Target: a substitution energy of 3.699 eV, within 0.020 eV. Candidates: 8 germanium-doped crystals. Each is calculated in turn with PET-OMat-S, using UPET. From earlier calculations, the candidates have the following distances to the site's neighbours:

| candidate | crystal structure | defect | mean distance to neighbours (Å) |
|---|---|---|---|
| Na3SbO4 | P-43n | Ge-doped, cell of 32 atoms | 1.7883 |
| AlInP2 | R3m | Ge-doped, cell of 28 atoms | 2.3675 |
| Ga3In5Ir4 | P-43m | Ge-doped, cell of 24 atoms | 2.6349 |
| GaIn2Te3 | P-3m1 | Ge-doped, cell of 24 atoms | 3.0301 |
| Si | R-3 | Ge-doped, cell of 32 atoms | 2.4570 |
| Ga3SbAs2 | P3m1 | Ge-doped, cell of 24 atoms | 2.4491 |
| InBP2 | R3m | Ge-doped, cell of 28 atoms | 2.3596 |
| SiO2 | P4_12_12 | Ge-doped, cell of 24 atoms | 1.7488 |

The choice uses a trend from earlier results for germanium-doped crystals: where the distance to the site's neighbours is larger, the substitution energy is mostly lower.

The search starts with Ge-doped Ga3In5Ir4, which gives 0.206 eV.

To raise the result, the next crystal has a smaller distance to the site's neighbours: Ge-doped SiO2, 1.7488 Å, giving 3.686 eV.

That is the crystal we were looking for, found after two runs.